The task in this entry is to find the thickness of a film with (101) faces at which the density of states near the Fermi level of WGe2 (I4/mmm) comes to 0.378 states/eV per atom, with a tolerance of 0.002 states/eV per atom. I use r2SCAN in the unnamed plane-wave code. For this question I am restricted to runs at 6.1, 9.2, 12.3 and 15.3 Å.

The run at 9.2 Å comes first and gives 0.388 states/eV per atom.

Too high. To find the direction I need a second point, and at 12.3 Å I obtain 0.383 states/eV per atom.

The direction was right but the step too short. At 15.3 Å, further on, the result is 0.379 states/eV per atom.

This meets the target of 0.378 states/eV per atom within the tolerance, so no further run is needed.